**Finding a crystal with the wanted minimum direct gap among crystals of four elements**

Which of 11 crystals of four elements has a minimum direct gap of 0.45 eV, within 0.10 eV? We calculate the minimum direct gap one candidate at a time with LDA in VASP. The following table gives the mean nearest-neighbour distance of the candidates, taken from earlier calculations.

```
candidate    structure  mean nearest-neighbour distance (Å)
MgCdSn2O4         P4mm                               2.1416
BaSrHf2O6        Fm-3m                               2.2153
Ba4Zr3PbO12      Im-3m                               2.2462
Ba2TiSi2O8        P4bm                               1.7849
La2YAlO6          C2/m                               2.0254
AlGaSbP             Pm                               2.4122
GaIn3Se3S         P3m1                               2.5501
LiNb2AgO6           R3                               1.9656
CaPt3PbO8          R3m                               2.0610
MgCd4SeS4        I-4m2                               2.4908
Sr2MgWO6          I4/m                               2.0541
```

The choice of candidates follows earlier results for crystals of four elements, in which those with a larger mean nearest-neighbour distance mostly show a smaller minimum direct gap.

The first candidate is Ba2TiSi2O8, and its minimum direct gap comes out as 4.06 eV. We need a lower result, so we take Ba4Zr3PbO12, with a larger mean nearest-neighbour distance of 2.2462 Å. The calculation gives 2.60 eV. This is too high, so we move to a crystal with a larger mean nearest-neighbour distance: GaIn3Se3S, with 2.5501 Å. It gives 0.41 eV. This crystal meets the target of 0.45 eV, so the search ends after three runs.